## Finding a given band gap among crystals that contain oxygen

This entry searches 8 crystals that contain oxygen for one whose band gap is 5.15 eV to within 0.09 eV. Candidates are calculated one after another with MS2, using GPAW 26.7.0. Atomic positions and cells were taken from a prior relaxation with PBEsol.

For each candidate, the table gives the mean atomic mass, which is known in advance.

| candidate | structure | mean atomic mass (u) |
|---|---|---|
| NbInO4 | P-4m2 | 45 |
| LaCe2O3 | P-3m1 | 78 |
| GaBO3 | R-3c | 26 |
| ScInO3 | R3 | 42 |
| PbSO3 | Pnma | 57 |
| Al3GaO6 | R3 | 25 |
| Hf2N2O | I4/mmm | 80 |
| RbLuO2 | R-3m | 73 |

Among crystals that contain oxygen, a higher mean atomic mass has generally gone together with a smaller band gap in earlier results, which helps to decide which candidate to try. The search opens with LaCe2O3, for which the result is 0.00 eV. The value is too low, which points to a lower mean atomic mass. The next choice, GaBO3 at 26 u, yields 4.46 eV. Since the result lies below the target, the next candidate should have a lower mean atomic mass. The crystal Al3GaO6, with 25 u, gives 5.19 eV. This result lies within the tolerance, and the crystal is the one sought.